# Finding the share of Mg replaced by Zn at which MgO (rock salt) reaches a target density

At which share of Mg replaced by Zn does the density of MgO (rock salt) reach 4.112 g/cm³, within 0.200 g/cm³? This question is answered by calculations with PET-OMAD-S in UPET. The setup permits calculations at 0, 25, 50, 75 and 100 %, and no other values can be chosen.

A first calculation is made at 25 %. The result is 4.434 g/cm³.

Too high so far. To find out which way the value moves, we try 50 % and obtain 5.290 g/cm³.

This is further from the target than before. A run on the opposite side, at 0 %, yields 3.566 g/cm³.

The search ends without a setting that meets the tolerance. Between the neighbouring settings 0 % and 25 % the result passes the target of 4.112 g/cm³, yet both results lie outside the tolerance. The best available is 25 %, which gives 4.434 g/cm³, and a straight-line estimate puts the target at about 16 %.